At which pressure does the lattice parameter a of NiSb2O6 (P-31m) come to 5.161 Å, within 0.002 Å? We answer this with PBEsol calculations in the unnamed code. Calculations are only available at the following settings: 0, 1.5, 3, 4.5 and 6 GPa.

Our first run is at 0 GPa and gives 5.181 Å.

The value so far is too high. Since pressure usually shortens the lattice parameters, the next setting to try is 1.5 GPa, which gave 5.170 Å.

A straight line through the last two runs reaches the target at about 2.7 GPa. The nearest available setting is 3 GPa, which gives 5.160 Å.

This meets the target of 5.161 Å within the tolerance, so no further runs are needed.